For SrF2 (fluorite), we want to find the biaxial strain in the (001) plane at which the density comes to 4.22 g/cm³, within 0.01 g/cm³. We answer this with calculations using PET-OMat-S+D3(BJ) in UPET. We cannot choose any setting we like here. The only ones we can run are -2.25, -1.5, -0.75 and 0 %.

Our first calculation is at −0.75 %, and the result is 4.27 g/cm³.

The value so far is too high. We know that stretching a crystal usually lowers its density, so the next setting should lie on the side this points to. We try 0 %, which gives 4.22 g/cm³.

This is within the tolerance, so we stop. In total the search needed two runs.